## Finding the pressure that gives SnO2 (rutile) the wanted band gap

The question is at which pressure the band gap of SnO2 (rutile) reaches 0.90 eV, within 0.05 eV. We answer it with PBE calculations in the unnamed plane-wave code. Runs exist for -2, -1, 0, 0.9, 2.1, 4.5, 9, 15, 22.5 and 30 GPa. Those are the only settings we can pick from.

The first run, at 0 GPa, gives 0.68 eV. That's too low, but one run doesn't tell us which way to go, so we try 15 GPa next. It gives 1.44 eV. Using a straight line through the two latest runs, we'd expect the target at about 4.34 GPa. We run the nearest setting, 4.5 GPa, and get 0.92 eV. This is close enough to the target of 0.90 eV, and we can stop.